### Search over biaxial strain in the (11-20) plane for a wanted volume per atom of ZnS (wurtzite)

Calculations with PBE+D3 in SIESTA were used to find the biaxial strain in the (11-20) plane at which ZnS (wurtzite) has a volume per atom of 19.155 Å³, within 0.040 Å³. Calculations are restricted to the settings -3.6, -2.4, -1.2 and 0 %, and no others can be run.

The search was started at 0 %, where 19.883 Å³ was obtained.

The run so far gave a value that is too high, and stretching a crystal usually gives it more volume. This points towards -2.4 %, which was run next and gave 19.351 Å³.

A straight line through the last two runs reaches the target at about -3.3 %. The nearest available setting, -3.6 %, was run next and gave 19.166 Å³.

The tolerance is met by this value, so the search was concluded.